At what pressure is the density of W3MoSe8 (P-6m2) equal to 10.37 g/cm³, within 0.05 g/cm³? GFN1-xTB calculations in tblite 0.8.0 give the answer. Calculations can be done at 0, 2, 4 and 8 GPa and at no other setting.

A run at 0 GPa yields 9.30 g/cm³. The value so far is too low. Since pressure raises the density, the next setting is 2 GPa. It gives 9.64 g/cm³.

By a straight line through the last two points, the target lies at about 6.3 GPa. 8 GPa is the nearest setting and gives 10.34 g/cm³. The result lies within the tolerance, so no further run is needed.